# Adjusting the band gap of NaMgF3 (Pnma) by biaxial strain in the (001) plane

At which biaxial strain in the (001) plane does NaMgF3 (Pnma) have a band gap of 7.90 eV, within 0.01 eV? Calculations with r2SCAN in the unnamed code provide the answer. Runs exist for 0, +0.75, +1.5 and +2.25 % and for no other settings, so the question has to be answered on this grid.

The first run, at +0.75 %, gives 7.98 eV.

That is too high, and a single run does not show which way to move, so a second run follows at +1.5 %. It gives 7.90 eV.

This is within the tolerance of the target, so the search ends here.